For SbI3Cl8 (P-1), the effective electron mass depends on the biaxial strain in the (010) plane. The aim is an effective electron mass of 1.896 mₑ, within 0.009 mₑ. We calculate it with r2SCAN+D3(BJ) in GPAW. Calculations are available only at the following settings: -4.5, -3, -1.5 and 0 %.

The search starts at 0 %, which gives 2.015 mₑ.

The value from the first run is too high. That run used the outermost setting, so nothing lies further in that direction. We therefore turn to -1.5 %, and obtain 1.954 mₑ.

A straight line through the last two runs reaches the target at about -2.9 %. The nearest available setting is -3 %. It gives 1.893 mₑ.

The target of 1.896 mₑ is thus met. The search required three runs.